Calculations with PBE in VASP are used to find out at which biaxial strain in the (0001) plane the band gap of GaI3O9 (P6_3) equals 3.367 eV, within 0.005 eV. Only the following settings are available for runs: 0, +1.2, +2.4 and +3.6 %.

The first run, at 0 %, gives 3.297 eV.

An initial calculation at the limit of the range gave a value below the target. Only settings in one direction are therefore left, and +2.4 % follows with 3.365 eV.

The value falls within the tolerance, so no further runs are needed. In all, the search took two runs.